The aim is to find, among 10 crystals of space group P-4m2, a crystal whose band gap equals 2.22 eV to within 0.09 eV. Candidates are evaluated successively by PBEsol calculations with FLEUR. Prior to these calculations, all structures had been relaxed using PBE. The table below lists the previously known mean atomic mass of each candidate.

| candidate | mean atomic mass (u) |
|---|---|
| La2FeMoSi2 | 80.96 |
| MgCu2Se2 | 61.87 |
| ZrTiO4 | 33.85 |
| FeCoNi3Pt3 | 109.51 |
| Hf3TiO8 | 59.28 |
| In2AsP | 83.88 |
| Al2AsP | 39.96 |
| GaInAs2 | 83.60 |
| GaAlN2 | 31.18 |
| B2SbAs | 54.58 |

Among crystals of space group P-4m2, previous calculations indicate that a higher mean atomic mass generally accompanies a smaller band gap, and the selection is made accordingly.

1. We begin with FeCoNi3Pt3, for which the band gap comes out as 0.00 eV.
2. The result being too low, the search proceeds to Hf3TiO8, whose mean atomic mass of 59.28 u is lower. It returns 2.26 eV.

This crystal is therefore the one sought, and the search ends after two runs.